### Searching among crystals of three elements for a chosen minimum direct gap

Among 12 crystals of three elements, we look for one with a minimum direct gap of 3.35 eV, within 0.08 eV. The minimum direct gap is calculated for one candidate at a time with r2SCAN in GPAW 26.7.0. These calculations start from structures that had already been relaxed, using PBEsol rather than the method applied here. To guide the choice, the table below gives the mean atomic mass of each candidate, which is known in advance.

```
candidate  structure  mean atomic mass (u)
Mg3Te2Se       P-6m2                    68
RbNaS         P4/nmm                    47
Y2InN3         P-3m1                    56
Ga3InO6           R3                    42
SrPbSe2         R-3m                   113
TiWO5         Pmc2_1                    45
Y2ZnSe4       spinel                    80
Cs2TeCl6       Fm-3m                    67
Ag2HgI4        P-42m                   132
In2Ge2O7        C2/m                    44
PbTiO3          I4/m                    61
AlInO3          C2/m                    38
```

In earlier results for crystals of three elements, the mean atomic mass and the minimum direct gap have mostly moved in opposite directions, so that a higher mean atomic mass meant a smaller minimum direct gap. The search follows this trend. For PbTiO3, tried first, the minimum direct gap is 2.55 eV. Since the value falls short, the search moves to AlInO3, whose mean atomic mass of 38 u is lower. It gives 3.38 eV. This is close enough to the target of 3.35 eV, so this crystal is the one the search was looking for, found after two runs.